The question is which of 10 crystals of space group P3m1 has a maximum zone-centre phonon frequency without LO shift of 379 cm⁻¹. A tolerance of 8 cm⁻¹ is allowed. Each candidate is calculated one at a time with Stillinger-Weber in LAMMPS. The volumes per atom below are taken from earlier calculations, one per candidate.

```
candidate     volume per atom (Å³)
CdHg2Se3                     27.99
Cd3Hg5S8                     25.02
Zn2Cd4TeS5                   24.51
ZnCd2HgTe4                   32.36
Cd3Hg3Te4Se2                 31.67
Zn5CdSeS5                    21.11
Hg4TeSe2S                    28.58
Cd4TeSe2S                    28.38
Zn4TeSe2S                    23.66
Cd2Hg6Se3S5                  26.11
```

Earlier results for crystals of space group P3m1 show a pattern. Those with a larger volume per atom mostly have a lower maximum zone-centre phonon frequency without LO shift. This guides the choice.

ZnCd2HgTe4 is calculated first. Its maximum zone-centre phonon frequency without LO shift is 262 cm⁻¹.

The value falls short of the target. We pick a smaller volume per atom. Cd2Hg6Se3S5 has 26.11 Å³ and yields 358 cm⁻¹.

A linear estimate asks for a volume per atom of about 24.74 Å³. Of the remaining crystals, Zn2Cd4TeS5 is nearest, with 24.51 Å³. This gives 437 cm⁻¹.

A straight line through the last two results puts the target at a volume per atom of about 25.68 Å³. Among those left, Cd3Hg5S8 comes nearest, at 25.02 Å³. It gives 375 cm⁻¹.

This crystal meets the target of 379 cm⁻¹. The search stops here.